Finding the pressure that gives CO2 (rutile) a chosen minimum optical phonon frequency

The pressure is varied for CO2 (rutile). The aim is a minimum optical phonon frequency of 115.5 cm⁻¹, with a tolerance of 3.0 cm⁻¹. VASP computes each run with HSE06+D3. The search is limited to the settings 0, 2, 4 and 6 GPa.

The search begins at 0 GPa. This gives 88.2 cm⁻¹. An extreme setting was tried first. The value there is too low. Only one direction is left open. Setting 4 GPa is run next. It yields 134.0 cm⁻¹.

Draw a straight line through the last two points. It meets the target near 2.4 GPa. At 2 GPa, the closest setting, we get 114.3 cm⁻¹. The result is close enough to 115.5 cm⁻¹. No further run is needed.